## Control of density in Sc5InN6 (Cmmm) by biaxial strain in the (100) plane

Calculations with PET-OMAD-S in UPET 0.3.1 are used to find the biaxial strain in the (100) plane that brings the density of Sc5InN6 (Cmmm) to 5.093 g/cm³ within 0.008 g/cm³. Only the following settings can be evaluated: -0.75, 0, +0.75 and +1.5 %.

The search begins at 0 %, which gives 5.148 g/cm³.
At this stage the result is too high. It is known that stretching a crystal usually lowers its density. The search therefore moves to +0.75 %, where the value is 5.093 g/cm³.
The result agrees with the target of 5.093 g/cm³ within the tolerance, so no further runs are needed.